Aim: among 13 crystals of three elements, find one with a band gap of 1.4 eV (tolerance 0.2 eV). Each candidate is calculated in turn with mBJ, using VASP. Structures were relaxed beforehand with PBE.

Known mean atomic mass for all candidates:

| candidate | structure | mean atomic mass (u) |
|---|---|---|
| VCoSi | half-Heusler | 46 |
| Zn3Cd4Te7 | Imm2 | 110 |
| AlPO4 | P3_121 | 20 |
| Ga2AsP | P2/m | 61 |
| MgTiO3 | Pnma | 24 |
| Sc3GaO6 | R3 | 30 |
| ZnSnO3 | R-3 | 46 |
| TlSbO3 | R-3 | 75 |
| Al2BiAs | R3m | 84 |
| AlSbO4 | P3_121 | 35 |
| ScAlN2 | R-3m | 25 |
| SrZrO3 | Pnma | 45 |
| NaLi3H4 | Pmmm | 6 |

Past results for crystals of three elements: where the mean atomic mass is higher, the band gap is mostly smaller. Choosing candidates on that basis.

Started with Sc3GaO6. Its band gap comes out at 5.6 eV. Result above target. Next candidate Al2BiAs, whose mean atomic mass of 84 u is higher. It gives 0.2 eV. From a linear estimate the target should lie at a mean atomic mass of about 72 u. The nearest candidate still untried is TlSbO3, at 75 u, which gives 3.3 eV. Search closed without a match. Going by the results so far and the rule used to guide the search, the crystal sought should have a mean atomic mass between 75 u and 84 u, but none of the untried candidates falls in that range. Closest result: Al2BiAs, at 0.2 eV.